### Finding the pressure that gives Y2PF3 (Cmmm) a chosen maximum zone-centre phonon frequency without LO shift

For Y2PF3 (Cmmm), we look for the pressure at which the maximum zone-centre phonon frequency without LO shift comes to 516.4 cm⁻¹, within 3.0 cm⁻¹. Each run is a calculation with r2SCAN in VASP. Calculations are available only at the following settings: 0, 2, 4 and 6 GPa.

A first run at 4 GPa yields 561.7 cm⁻¹. The result is too high, but one run says nothing about the direction. A second run at 0 GPa gives 517.9 cm⁻¹. This is within the tolerance of the target, so the search ends here.